Selection of a crystal by minimum direct gap from crystals that contain germanium

We sought, among 10 crystals that contain germanium, a crystal with a minimum direct gap of 1.57 eV to within 0.10 eV. Candidates were calculated one after another with LAK using VASP. Prior to these calculations, the geometries were relaxed with PBE.

The following table gives the known mean atomic mass of each candidate.

\begin{tabular}{lrr}
\hline
candidate & structure & mean atomic mass (u) \\
\hline
SiGe3 & P6\_3mc & 61.5 \\
TiSi2GeN4O2 & P1 & 26.5 \\
MgGeN2 & Pna2\_1 & 31.2 \\
Ge2BiSbTeSe4 & Cm & 102.2 \\
SiGeO4 & R-3m & 27.5 \\
GeO2 & P4\_12\_12 & 34.9 \\
Si2Ge3SnN8 & Pm & 36.1 \\
Mg4GeSnO8 & P3m1 & 29.8 \\
Ge6Te3Se2S & C2/m & 84.0 \\
La3Ge2N3O4 & I-4m2 & 55.7 \\
\hline
\end{tabular}

The choice of candidates was guided by earlier results for crystals that contain germanium, in which a higher mean atomic mass mostly goes with a smaller minimum direct gap. The first candidate, Si2Ge3SnN8, gives a minimum direct gap of 2.82 eV. The value lies above the target. The next candidate, SiGe3, has a higher mean atomic mass of 61.5 u and gives 0.75 eV. Fitting a straight line to the last two points, the target corresponds to a mean atomic mass near 51.4 u. La3Ge2N3O4, at 55.7 u, is the nearest candidate left and yields 1.59 eV. Thus La3Ge2N3O4, with a result of 1.59 eV, fulfils the target of 1.57 eV.